# The density of AlRuBi2O6 (Fm-3m) as a function of pressure

At which pressure does the density of AlRuBi2O6 (Fm-3m) reach 9.65 g/cm³, within 0.02 g/cm³? This is answered by calculations with PBEsol in VASP. Only the settings 0, 2, 4, 6 and 8 GPa can be computed.

We begin at 2 GPa, which yields 9.48 g/cm³. The value so far is too low. Since pressure raises the density, the next setting is 4 GPa, which gives 9.57 g/cm³. The last two results, joined by a straight line, meet the target at about 5.8 GPa. At 6 GPa, the available setting closest to this, the result is 9.65 g/cm³. This agrees with the target of 9.65 g/cm³ to within the tolerance, which ends the search after three runs.

The table below lists all runs described above, in the order in which they were made.

| pressure (GPa) | density (g/cm³) |
|---|---|
| 2 | 9.48 |
| 4 | 9.57 |
| 6 | 9.65 |